The question is at which share of Al replaced by Ga the band gap of Al6Se5S (single layer) reaches 3.566 eV, within 0.020 eV. Calculations with PBE0@PBE in GPAW 26.7.0 are used to answer it. The crystal structures were relaxed beforehand with PBEsol. Calculations could be carried out only at the following settings: 0, 33.3, 66.7, 83.3 and 100 %.

The first run, at 66.7 %, gave 3.696 eV. The value exceeds the target, and one run alone does not indicate the direction. A second run at 0 % gave 3.446 eV. According to a linear estimate based on the last two runs, the target lies at about 32 %. The nearest possible setting is 33.3 %, and it gave 3.553 eV. This result falls within the accepted tolerance around the target of 3.566 eV. No further setting was tested.